I searched 11 crystals of four elements for a band gap of 3.903 eV within 0.200 eV. The band gap of each candidate was computed individually with r2SCAN+D3(BJ)-ATM in the unnamed plane-wave code. Earlier calculations provide the following values of the mean nearest-neighbour distance for the candidates.

| candidate | structure | mean nearest-neighbour distance (Å) |
|---|---|---|
| La3YAl4O12 | Im-3m | 2.031 |
| ZnIn2SnO6 | P-6m2 | 2.031 |
| Ti2Ta2NbSi5 | R3m | 2.540 |
| Mg4SiSnO8 | F-43m | 1.863 |
| MgCdSi2P4 | I-4 | 2.321 |
| Ba2CuO2F | R-3m | 2.228 |
| NaY2CuS4 | Cmcm | 2.546 |
| TiWSi2Ge2 | F222 | 2.538 |
| W2MoSi3Ge3 | C2 | 2.595 |
| CdBiBrO2 | P2_1/m | 2.282 |
| Sc2SiGeO7 | Cm | 1.744 |

For crystals of four elements, earlier results indicate that the band gap is mostly smaller where the mean nearest-neighbour distance is larger. I chose the candidates accordingly.

I began with NaY2CuS4, which gave 1.145 eV. With the result too low, a smaller mean nearest-neighbour distance was called for, and La3YAl4O12 (2.031 Å) came next, giving 3.864 eV. Its value matches the target of 3.903 eV within the tolerance, so this is the crystal I was looking for.